# Search among crystals that contain iron for a given mean nearest-neighbour distance

We search 9 crystals that contain iron for a mean nearest-neighbour distance of 2.419 Å, within 0.010 Å. One candidate is calculated at a time, with LDA in SIESTA 5.4.2.

For all candidates, the mean atomic mass is known in advance:

```
candidate    structure  mean atomic mass (u)
FeNiPt2           P2/m                 126.2
Fe3Co2Ni2W        Cmm2                  73.3
MnFe         CsCl type                  55.4
Fe2Ni3Au3         Pmmm                 109.8
SrFePbBi        I4/mmm                 139.9
FeP             I4/mmm                  43.4
FeCoPtRh          Pmmm                 103.2
Fe4Co3Pt         Im-3m                  74.4
Zr2Mn3Fe3N2      P-4m2                  54.3
```

In earlier results for crystals that contain iron, the mean atomic mass and the mean nearest-neighbour distance mostly rise together. A higher mean atomic mass points to a larger mean nearest-neighbour distance. This guides the search.

The first candidate is FeNiPt2. Its mean nearest-neighbour distance comes out as 2.597 Å. The result is above the target. Next is FeCoPtRh, whose mean atomic mass is lower, at 103.2 u. It gives 2.573 Å. This is too high. So a crystal with a lower mean atomic mass is next: Fe4Co3Pt, with 74.4 u. It gives 2.458 Å. A straight line through the last two results puts the target at a mean atomic mass of about 64.6 u. Among those left, Fe3Co2Ni2W comes nearest (73.3 u). It gives 2.419 Å. This crystal is the match. The search took four runs.